Among 15 crystals that contain lead, one with a formation energy of -2.3273 eV/atom within 0.1000 eV/atom is sought. PBEsol calculations in VASP, one candidate at a time.

From previous calculations, the candidates have the following mean nearest-neighbour distances:

| candidate | structure | mean nearest-neighbour distance (Å) |
|---|---|---|
| TaPbSeO3 | Amm2 | 2.14 |
| HgPbO3 | R-3c | 2.19 |
| ZnPb3Se4 | P3m1 | 2.70 |
| ZrSnPb2Se6 | Cm | 2.60 |
| NbVGa2Pb4O12 | I4/mmm | 2.07 |
| Al3GaPb2O8 | P1 | 1.84 |
| SiGeSnPb | Pmm2 | 2.65 |
| CsKPb2Br6 | Amm2 | 3.08 |
| Co3Pb2S2 | R-3m | 2.31 |
| Ba2CaNb4PbO12 | I4/mmm | 2.18 |
| Hg3PbTe4 | P-43m | 2.87 |
| HgPbTeSe | Pmm2 | 2.79 |
| Y2Cd3Pb3 | P-6m2 | 3.06 |
| Mn3Fe3Pb2 | P-6m2 | 2.49 |
| V10Si3Pb3 | P-62m | 2.44 |

Previous results for crystals that contain lead mostly pair a larger mean nearest-neighbour distance with a higher formation energy, and candidates are chosen accordingly. First candidate: HgPbTeSe, -0.1387 eV/atom. The result is too high, which points to a smaller mean nearest-neighbour distance. The next candidate is therefore NbVGa2Pb4O12, with a mean nearest-neighbour distance of 2.07 Å, and it gives -1.8560 eV/atom. Linear estimate: mean nearest-neighbour distance of about 1.87 Å. Closest remaining candidate Al3GaPb2O8 (1.84 Å) gives -2.3378 eV/atom. This crystal is the one looked for, and the search ends here.